## Crystals of three elements: locating a target formation energy

The target is a formation energy of −0.92 eV/atom, within 0.09 eV/atom, among 10 crystals of three elements. Each candidate is calculated in turn with r2SCAN, using VASP 6.6.1. Each candidate's mean nearest-neighbour distance, taken from earlier calculations, is shown in the following table.

| candidate | mean nearest-neighbour distance (Å) |
|---|---|
| Cd4PbTe5 (C2/m) | 3.04 |
| HfTa2C3 (P2/m) | 2.25 |
| Nb3RuO8 (R-3) | 2.05 |
| SnC3O8 (C2) | 1.42 |
| Al3AsSe3 (R3m) | 2.58 |
| FeCo2Pb (Heusler) | 2.63 |
| GaInSb2 (C222) | 2.90 |
| Na2InPb (F-43m) | 3.28 |
| VZnF5 (C2/c) | 1.92 |
| CsGaCl3 (cubic perovskite) | 2.79 |

In earlier results for crystals of three elements, crystals whose mean nearest-neighbour distance is larger mostly had a higher formation energy. The search follows this rule within the family.

Starting with FeCo2Pb gives 0.26 eV/atom.

With the result too high, Nb3RuO8 is chosen for its smaller mean nearest-neighbour distance of 2.05 Å. It returns −2.22 eV/atom.

From a linear estimate the target lies near a mean nearest-neighbour distance of 2.35 Å. Among the candidates left, HfTa2C3 at 2.25 Å is closest. It returns −0.90 eV/atom.

The search ends here, since this crystal meets the target of −0.92 eV/atom.